**Control of band gap in GaN (wurtzite) by pressure**

At what pressure does the band gap of GaN (wurtzite) reach 1.79 eV, within 0.04 eV? Calculations with PBE in the unnamed plane-wave code are used to answer this. The available settings are limited to -2, -1, 0, 3, 7, 15, 30, 50, 75 and 100 GPa.

The first run, at 0 GPa, gives 1.71 eV. This lies below the target, and the direction is not yet known. The second run, at 7 GPa, gives 1.96 eV.

A straight line through the last two runs reaches the target at about 2.2 GPa. The nearest available setting is 3 GPa, which gives 1.82 eV. With this result inside the tolerance, the search is complete after three runs.